Search over biaxial strain in the (001) plane for a target mean nearest-neighbour distance of Al3NiRu2 (Cmmm)

The question addressed is at which biaxial strain in the (001) plane the mean nearest-neighbour distance of Al3NiRu2 (Cmmm) reaches 2.569 Å, within 0.001 Å. This is answered by SevenNet-l3i5 calculations in SevenNet. Runs are possible at -1.5, -0.75, 0, +0.75 and +1.5 % and at no other settings.

A first run was made at 0 %, giving 2.563 Å.

The value obtained so far is too low. Since stretching a crystal usually moves its atoms apart, the next run is made with +0.75 %, which gives 2.569 Å.

As the target is reached within the tolerance, the search is stopped. Two runs were made in all.